**The elastic constant C13 of crystals of space group P-6m2: a targeted search**

Aim of this experiment: find, among 10 crystals of space group P-6m2, one with an elastic constant C13 of 208.1 GPa (tolerance 4.0 GPa). Method: PET-OMAD-S in UPET 0.3.1, one candidate after the other. The following table gives, for each candidate, the volume per atom as found in earlier calculations.

```
candidate  volume per atom (Å³)
HfRuWC                   13.563
ZrTaCu2                  15.845
TaW2N3                   10.286
TaMoN2                   10.263
TiTaCu2                  14.470
NiPtRu2                  13.137
HfTaCu2                  15.813
KIn6Cu4                  20.230
GaIr2Bi                  18.723
Zr2HfTiN4                11.034
```

Previous results for crystals of space group P-6m2 suggest a rule we can use here: a larger volume per atom mostly comes with a lower elastic constant C13. We pick candidates accordingly.

We begin with NiPtRu2. Result: 184.1 GPa. We are below the target and go to a smaller volume per atom: the calculation for Zr2HfTiN4, with a volume per atom of 11.034 Å³, yields 124.7 GPa. The result for Zr2HfTiN4 moved away from the target, against the rule of thumb. So the volume per atom is not all that counts. We continue the search. We are below the target and go to a smaller volume per atom: the calculation for TaMoN2, with a volume per atom of 10.263 Å³, yields 210.0 GPa. This value matches the target of 208.1 GPa, so the crystal is the one sought, and we stop here.